The pressure that gives WSi2 (I4/mmm) a chosen maximum zone-centre phonon frequency without LO shift

Task: find the pressure at which the maximum zone-centre phonon frequency without LO shift of WSi2 (I4/mmm) reaches 451.4 cm⁻¹, within 1.0 cm⁻¹. Calculations with PET-OMAD-S in UPET 0.3.1 answer this. Runs are possible only at 0, 2.5, 5 and 10 GPa.

At 2.5 GPa, the first result is 433.1 cm⁻¹. The value falls short of the target. To find the direction, a second run is made at 5 GPa. Result: 439.3 cm⁻¹.

From the last two runs, a linear estimate gives roughly 9.9 GPa. 10 GPa is the nearest setting on offer, and it yields 451.4 cm⁻¹. Close enough to 451.4 cm⁻¹. The search stops after three runs.

For reference, the runs in the order they were carried out:

<table>
<tr><th>pressure (GPa)</th><th>max. phonon at Γ, no LO shift (cm⁻¹)</th></tr>
<tr><td>2.5</td><td>433.1</td></tr>
<tr><td>5</td><td>439.3</td></tr>
<tr><td>10</td><td>451.4</td></tr>
</table>